The goal is an in-plane stress of 2.66 GPa for CdO (rock salt), with a tolerance of 0.30 GPa. We vary the biaxial strain in the (111) plane and calculate each case with SevenNet-0 in SevenNet 0.13.0. The choice is restricted. Runs are possible at -1.5, -0.75, +0.75 and +1.5 %, and not at values in between.

At −1.5 %, the starting point, the value comes out as −2.92 GPa. Here the result is too low. Since more stretching needs more tensile stress, we can tell where to look rather than guess. The next run uses +0.75 %, and it yields 1.41 GPa. The last two runs define a straight line. It meets the target at about +1.40 %, so we take the nearest setting, +1.5 %. The result is 2.77 GPa. We are now within the tolerance, and the search is complete.